## The share of Te replaced by S required for a chosen density in KLiTe (P4/nmm)

At which share of Te replaced by S does the density of KLiTe (P4/nmm) come to 2.8 g/cm³, to within 0.1 g/cm³? We answer this question with PBEsol calculations in VASP. The search is restricted to the settings at which runs can be performed, namely 0, 25, 50, 75 and 100 %.

We begin at 100 %, which yields 2.1 g/cm³.

The first run was placed at one end of the range of settings, and its result came out too low. Only settings on one side are left to try, so the search moves to 75 %, which gives 2.4 g/cm³.

Drawing a straight line through the two most recent points, we expect the target at roughly 42 %. The closest setting we can use is 50 %. It gives 2.7 g/cm³.

The result therefore meets the target within the tolerance. In total, three runs were needed.